Goal: a lattice parameter c of 4.05 Å (tolerance 0.01 Å) for Sr2ZrHfO6 (Pmm2), by adjusting the pressure. Method: PBEsol in VASP. Only the settings 0, 3, 6, 9 and 12 GPa are open to me for calculations.

I began with a run at 0 GPa, which gave 4.14 Å.
So far the result is too high. It is known that pressure usually shortens the lattice parameters. On that basis I continued with 3 GPa, which gave 4.11 Å.
A straight line through the last two runs reaches the target at about 9.0 GPa. The nearest available setting is 9 GPa, which gave 4.07 Å.
The linear estimate from the two latest runs is 12.0 GPa. Taking the nearest setting, 12 GPa, I obtained 4.05 Å.
The result lies within the tolerance of the target, so no further runs are needed.